We have 10 crystals of space group Im-3m. We want one with a transverse speed of sound of 2.7 km/s, give or take 0.1 km/s. Each candidate is calculated separately with PBEsol in VASP 6.6.1. For each candidate, the mean nearest-neighbour distance has been calculated before. These values are collected below.

| candidate | mean nearest-neighbour distance (Å) |
|---|---|
| Zn3AlRh4 | 2.5748 |
| Al3Ni4Sn | 2.5418 |
| Al3InNi4 | 2.5400 |
| Ta7Ag | 2.8287 |
| Cs3RbI4 | 3.8792 |
| Al4Ru3Os | 2.5822 |
| Cs4ICl3 | 3.6524 |
| Ca12SiSn3O4 | 2.5707 |
| ScAl3Ir4 | 2.6324 |
| Al4Ni3Ru | 2.5074 |

Here is a useful pattern from earlier results. Among crystals of space group Im-3m, the transverse speed of sound is mostly lower when the mean nearest-neighbour distance is larger. This guides the search.

1. First we calculate Al4Ni3Ru. The result is 3.5 km/s.
2. This result is too high. So we pick a crystal with a larger mean nearest-neighbour distance. We choose ScAl3Ir4, whose mean nearest-neighbour distance is 2.6324 Å. It gives 2.9 km/s.
3. The target is lower than this. We move to a crystal with a larger mean nearest-neighbour distance. That is Cs4ICl3, at 3.6524 Å. The result is 1.5 km/s.
4. A straight line through the last two results puts the target at a mean nearest-neighbour distance of about 2.7781 Å. Of the remaining candidates, Ta7Ag comes nearest (2.8287 Å), and it gives 2.0 km/s.

This search ends without finding the wanted crystal. The results so far narrow the mean nearest-neighbour distance down to a range. The search rule narrows it in the same way. That range runs from 2.6324 Å to 2.8287 Å. No untried candidate has a mean nearest-neighbour distance inside it. The closest we came was ScAl3Ir4, at 2.9 km/s.